GaInSe2 (single layer): finding the strain along a shortest lattice vector under uniaxial stress that gives the wanted minimum direct gap

To find the strain along a shortest lattice vector under uniaxial stress at which the minimum direct gap of GaInSe2 (single layer) comes to 2.06 eV, give or take 0.01 eV, I did a series of HSE03 runs in VASP 6.6.1. Before these calculations, the structures had been relaxed with PBE. I have 0, +0.8, +1.6 and +3.2 % to choose from when setting up runs, and nothing in between.

I started at +3.2 %, which gives 1.88 eV. The next run uses +0.8 % and gives 2.06 eV. I chose it because the first run, made at the extreme setting, gave a result that was too low, so only settings on one side were left. That is within the tolerance, so the search ends here.